This search concerned the biaxial strain in the (100) plane needed for AlAgTe2 (I-42d) to reach an in-plane stress of 1.388 GPa, within 0.200 GPa. The in-plane stress was calculated with PBEsol, using GPAW 26.7.0. The calculations were restricted to the settings -3, -1.5, +1.5 and +3 %, and no other values were accessible.

The first value obtained, at −3 %, was −1.689 GPa. Because more stretching needs more tensile stress, and the value obtained so far was too low, the appropriate next setting was +1.5 %. It gave 0.771 GPa. Drawing a straight line through the last two results placed the target near +2.6 %. The closest setting available was +3 %, and it gave 1.489 GPa. This was within the tolerance, and the search ended there.